At which strain along a shortest lattice vector under uniaxial stress does the electron affinity of Sb2Se3 (single layer) come to 4.489 eV, within 0.020 eV? We answer this with calculations using PBEsol in VASP. Only the settings 0, +1, +2 and +4 % were available for the calculations.

The first run, at 0 %, gives 4.451 eV. With the first run at an extreme setting and its value too low, every remaining setting lies on one side of it. Of these, we take +2 % next, and it gives 4.632 eV.

The runs at 0 % and +2 % lie on either side of the target, so we go to +1 % between them, which gives 4.541 eV. Neither 0 % nor +1 % brings the result within the tolerance, although the target of 4.489 eV lies between the two, and no setting sits between them. The best we can do is 0 %, which gives 4.451 eV. Drawing a straight line between the two results, the target would be reached at about +0.4 %.